Aim: find which of 12 crystals that contain ruthenium has a density of states near the Fermi level of 0.361 states/eV per atom, within 0.030 states/eV per atom. The density of states near the Fermi level is calculated with PBE in VASP, one candidate at a time.

Table: mean nearest-neighbour distance for each candidate, from earlier calculations.

```
candidate   structure  mean nearest-neighbour distance (Å)
Al3Ni3Ru2        Pmm2                                 2.50
CaRu2PbO6      P4/mmm                                 2.13
NbRu3      Cu3Au type                                 2.75
NiRuSi4        P4/mmm                                 2.37
RuSO             Cmmm                                 2.11
RuSe2          rutile                                 2.46
Ag2AuRu          Pmm2                                 2.73
TiRu2Mo        P4/mmm                                 2.65
CoRu             P2/m                                 2.54
MgRuSb2           R3m                                 2.68
Ru3Mo2           R-3m                                 2.74
LaPdRuSn2       I-4m2                                 2.81
```

Guide for the search: in earlier results for crystals that contain ruthenium, the density of states near the Fermi level is mostly higher where the mean nearest-neighbour distance is larger.

1. First candidate: TiRu2Mo. Its density of states near the Fermi level comes out at 0.777 states/eV per atom.
2. The result is too high. Next is a crystal with a smaller mean nearest-neighbour distance: NiRuSi4, with 2.37 Å. It gives 0.355 states/eV per atom.

It matches 0.361 states/eV per atom within the tolerance. The search ends with this crystal.